I have 10 crystals with the cubic perovskite structure to choose from and want one with a mean nearest-neighbour distance of 2.0806 Å, within 0.0400 Å. The mean nearest-neighbour distance is calculated with SevenNet-0 in SevenNet, candidate by candidate. For every candidate I already know the mean atomic mass, as the following table shows.

```
candidate  mean atomic mass (u)
BaSnO3                     60.8
TaHgO3                     85.9
SrTiO3                     36.7
CsTlI3                    143.6
RbCaBr3                    73.1
NaMgF3                     20.9
TaZnO3                     58.9
InFeO3                     43.7
LaAlO3                     42.8
TaCdO3                     68.3
```

Earlier results for crystals with the cubic perovskite structure show that those with a higher mean atomic mass mostly have a larger mean nearest-neighbour distance. I use this to guide my choice.

I start with TaZnO3, whose mean nearest-neighbour distance comes out as 2.1646 Å. Too high, so the next candidate should have a lower mean atomic mass. I pick LaAlO3, with 42.8 u, which gives 2.0635 Å. So this is the crystal the search was after, and I stop here.